Which of the crystals of space group R3m has the wanted mean nearest-neighbour distance

Which of these 13 crystals of space group R3m comes to a mean nearest-neighbour distance of 2.07 Å, within 0.02 Å? Each is calculated in turn with PBEsol using ABINIT 10.8.3. The table below gives the known mean atomic mass of every candidate.

```
candidate	mean atomic mass (u)
GaInSb2	107.02
In4AsP3	78.39
GaAlAs2	61.64
BaSrTi2O6	41.67
Ga2AsP	61.34
ScZnInO4	41.31
Ga5AsP4	54.74
Ga2O3	37.49
LiAgCl2	46.43
MgS	28.18
TiSnPb2O6	67.70
KHO	18.70
ZrVCN	42.05
```

Within crystals of space group R3m, earlier results link a higher mean atomic mass to a larger mean nearest-neighbour distance in most cases. This points the search to the next candidate.

First comes ZrVCN, whose mean nearest-neighbour distance is 2.14 Å.

The last value is too high. A lower mean atomic mass points to Ga2O3, at 37.49 u, which gives 1.94 Å.

The last value is too low. A higher mean atomic mass points to BaSrTi2O6, at 41.67 u, which gives 2.06 Å.

With a value this close to the target of 2.07 Å, this crystal is the answer, found after three runs.